Exercise: which of 14 crystals of two elements has a linear thermal expansion coefficient at 300 K of 15.0 ×10⁻⁶/K, within 0.4 ×10⁻⁶/K? The linear thermal expansion coefficient at 300 K is calculated one candidate at a time with LDA in Quantum ESPRESSO.

Earlier calculations give the following values of bulk modulus for the candidates.

```
candidate	structure	bulk modulus (GPa)
CdF2	fluorite	127.0
ZrB2	P6/mmm	260.9
AlCo	CsCl type	210.1
AlRh	CsCl type	226.8
GeC	zinc blende	195.0
BaF2	fluorite	71.9
ZnS	zinc blende	87.5
Al2Ru	Fddd	189.0
BaO	rock salt	86.2
ScH2	fluorite	109.1
CaH2	fluorite	50.3
LaSe	rock salt	83.6
YHg	CsCl type	81.1
AgCl	rock salt	70.0
```

In earlier results for crystals of two elements, crystals with a higher bulk modulus mostly have a smaller linear thermal expansion coefficient at 300 K. This rule, which applies to crystals of two elements, directs the search.

1. Start with AgCl. The result is 20.5 ×10⁻⁶/K.
2. The result exceeds the target. We therefore choose CdF2, whose bulk modulus is higher (127.0 GPa), and obtain 15.4 ×10⁻⁶/K.

The condition is satisfied, and the search is complete after two runs.